Let's find a crystal among 12 crystals that contain boron whose band gap is 2.024 eV, within 0.100 eV. We run CP2K 2026.2 with PBE on one candidate at a time. One thing to keep in mind is that the structures were relaxed with r2SCAN before these calculations were done. The mean atomic mass is known for each crystal on the list:

<table>
<tr><th>candidate</th><th>structure</th><th>mean atomic mass (u)</th></tr>
<tr><td>V5SiB2</td><td>I4/mcm</td><td>38.1</td></tr>
<tr><td>LuB4</td><td>P4/mbm</td><td>43.6</td></tr>
<tr><td>AlGaBN3</td><td>P3m1</td><td>24.9</td></tr>
<tr><td>GaInBN3</td><td>P3m1</td><td>39.6</td></tr>
<tr><td>ScGaBN3</td><td>P3m1</td><td>27.9</td></tr>
<tr><td>SrTi2B2O7</td><td>R32</td><td>26.4</td></tr>
<tr><td>WB</td><td>Cmcm</td><td>97.3</td></tr>
<tr><td>NaBF4</td><td>Cmcm</td><td>18.3</td></tr>
<tr><td>MoB2</td><td>P6/mmm</td><td>39.2</td></tr>
<tr><td>K3Nb3B2O12</td><td>P-62m</td><td>30.5</td></tr>
<tr><td>GaB2PN2</td><td>P3m1</td><td>25.1</td></tr>
<tr><td>InB2PN2</td><td>P3m1</td><td>32.6</td></tr>
</table>

We can use a trend from earlier results: among crystals that contain boron, when the mean atomic mass goes up, the band gap mostly goes down. So when the band gap should be smaller, we pick a candidate whose mean atomic mass is higher. Our first choice is AlGaBN3, and we get 2.897 eV. The result exceeds the target, so a higher mean atomic mass is needed. InB2PN2 has 32.6 u and gives 0.000 eV. A straight line through the two latest results crosses the target at a mean atomic mass of about 27.2 u. So we pick ScGaBN3, with 27.9 u, and get 2.135 eV. Too high. K3Nb3B2O12, whose mean atomic mass is 30.5 u, is higher in mean atomic mass and gives 2.067 eV. This is the one, so we stop the search here.